Finding the biaxial strain in the (001) plane that gives Na3LiNb4O12 (C2) the wanted band gap

The question for Na3LiNb4O12 (C2) is which biaxial strain in the (001) plane puts its band gap at 3.83 eV, allowing 0.01 eV either way. We find out with PBEsol calculations in the unnamed plane-wave code. The settings available for the runs were -1.5, -0.75, 0, +0.75 and +1.5 %, and no others.

The first run, at 0 %, gives 3.76 eV.

Since the value is too low and one run leaves the direction open, we add a run at -0.75 %, giving 3.80 eV.

The straight line through the last two points meets the target at roughly -1.31 %. At -1.5 %, the closest available setting, the result is 3.83 eV.

Since the result now agrees with the target within the tolerance, no further runs are needed.